## Screening crystals that contain nitrogen by band gap

Among 8 crystals that contain nitrogen, we look for one with a band gap of 2.20 eV ± 0.09 eV. Candidates are calculated one by one with WC in SIESTA 5.4.2. Structure relaxation had been done beforehand with PBE. The mean atomic mass of each candidate is already known:

\begin{tabular}{lrr}
\hline
candidate & structure & mean atomic mass (u) \\
\hline
Ti2Nb3VN6 & Cm & 42.45 \\
Ge2SiN4 & I-42d & 32.77 \\
GaN & wurtzite & 41.87 \\
AlGa2N3 & P3m1 & 34.74 \\
KNaPbN2 & P-4m2 & 59.46 \\
YSc3GaN5 & R3m & 36.35 \\
CrMoN & P4/nmm & 53.98 \\
Al2GaSbN2 & P2\_1 & 45.58 \\
\hline
\end{tabular}

Earlier calculations on crystals that contain nitrogen show mean atomic masses and band gaps mostly moving in opposite directions: a higher mean atomic mass tends to come with a smaller band gap. The search relies on this.

We begin with YSc3GaN5. Its band gap comes out as 0.29 eV. The value is too low. Moving to a lower mean atomic mass, we take Ge2SiN4, whose mean atomic mass is 32.77 u, and obtain 2.34 eV. A straight line through the two latest results reaches the target at a mean atomic mass near 33.01 u. AlGa2N3 has the closest mean atomic mass of the remaining crystals, 34.74 u, and yields 2.19 eV. The result meets the target, so this crystal ends the search.